Aim of this experiment: find the pressure that brings the mean nearest-neighbour distance of Zn5CdS6 (P3m1) to 2.3232 Å (tolerance 0.0006 Å). Method: PBE+D3(BJ), as implemented in SIESTA. For this question, only the settings 0, 0.5, 1 and 1.5 GPa are open to us in the runs.

We begin with 0 GPa, which yields 2.3344 Å. Known from physics: pressure usually brings the atoms closer together. With the current value too high, the search moves to 0.5 GPa and obtains 2.3306 Å. A straight line through the last two runs reaches the target at about 1.47 GPa. The nearest available setting is 1.5 GPa, which gives 2.3229 Å. The search ends at 1.5 GPa: the value 2.3229 Å meets the target of 2.3232 Å, after three runs.